### Tuning of SiO2 (P6_222) toward a target in-plane stress by means of the biaxial strain in the (11-20) plane

Calculations with Vashishta, performed in LAMMPS 22 Jul 2025, are used to find the biaxial strain in the (11-20) plane that brings the in-plane stress of SiO2 (P6_222) to 1.42 GPa within 0.20 GPa. Only the settings -2, -1, +1 and +2 % could be sampled in the runs.

A first run at +2 % gives 1.78 GPa.

It is known that more stretching needs more tensile stress. With the value so far too high, +1 % was therefore calculated next, giving 0.95 GPa.

Between the neighbouring settings +1 % and +2 %, the calculated values enclose the target of 1.42 GPa, yet neither is close enough to it. Of the two, +2 % is closer, giving 1.78 GPa. The target is estimated by linear interpolation to be reached near +1.6 %.